Which of 14 crystals that contain caesium has a shear modulus of 18 GPa, to within 1 GPa? The shear modulus is obtained candidate by candidate from PBE calculations in CP2K. Earlier calculations give the mean nearest-neighbour distance of each candidate, as listed in the following table.

<table>
<tr><th>candidate</th><th>structure</th><th>mean nearest-neighbour distance (Å)</th></tr>
<tr><td>CsSrF3</td><td>cubic perovskite</td><td>2.6293</td></tr>
<tr><td>Cs2CdHgF6</td><td>Fm-3m</td><td>2.4831</td></tr>
<tr><td>CsCdF3</td><td>cubic perovskite</td><td>2.4769</td></tr>
<tr><td>CsAlSO</td><td>Imma</td><td>2.3349</td></tr>
<tr><td>CsNaPb2F6</td><td>R3</td><td>2.5122</td></tr>
<tr><td>CsTlBrCl</td><td>P4mm</td><td>3.2303</td></tr>
<tr><td>Cs2SrPbF6</td><td>Fm-3m</td><td>2.6366</td></tr>
<tr><td>Cs2HfI6</td><td>Fm-3m</td><td>3.1695</td></tr>
<tr><td>CsPbI2Cl</td><td>P4/mmm</td><td>3.3052</td></tr>
<tr><td>CsKPdBr4</td><td>Pmmm</td><td>2.8231</td></tr>
<tr><td>CsNaCl2</td><td>R-3m</td><td>3.1141</td></tr>
<tr><td>CsRbICl</td><td>R3m</td><td>3.5562</td></tr>
<tr><td>Cs2AgAsCl6</td><td>Fm-3m</td><td>2.8043</td></tr>
<tr><td>CsAlS2</td><td>Fd-3m</td><td>2.7149</td></tr>
</table>

The choice of candidates rests on a trend seen in earlier results for crystals that contain caesium, where a larger mean nearest-neighbour distance mostly comes with a lower shear modulus. The first candidate is CsCdF3, with a shear modulus of 24 GPa. This is too high, so a crystal with a larger mean nearest-neighbour distance is taken next: Cs2AgAsCl6, whose mean nearest-neighbour distance is 2.8043 Å. It gives 10 GPa. Following a straight line through the two most recent results leads to a mean nearest-neighbour distance near 2.6172 Å. The next candidate is therefore CsSrF3, at 2.6293 Å, giving 20 GPa. By a linear estimate, the target corresponds to a mean nearest-neighbour distance of about 2.6643 Å. Cs2SrPbF6, whose mean nearest-neighbour distance of 2.6366 Å is nearest among the remaining candidates, yields 18 GPa. With its result inside the tolerance, this crystal is the one sought, and no further candidates are examined.